**FeNi (P4/mmm): adjusting strain along [001] under uniaxial stress to reach a set volume per atom**

We looked for the strain along [001] under uniaxial stress at which FeNi (P4/mmm) has a volume per atom of 11.38 Å³, to within 0.01 Å³, using PBE in Quantum ESPRESSO. Calculations could be set up at -0.75, 0, +0.75 and +1.5 % and at no other settings.

A first run was made at −0.75 % and gave 11.28 Å³. Because stretching a crystal usually gives it more volume and the last result was too low, the next setting followed directly: 0 %. Its run gave 11.31 Å³. A straight line through the last two runs reached the target at about +1.75 %. The nearest available setting was +1.5 %, which gave 11.38 Å³. That result met the target of 11.38 Å³, and no further runs were made.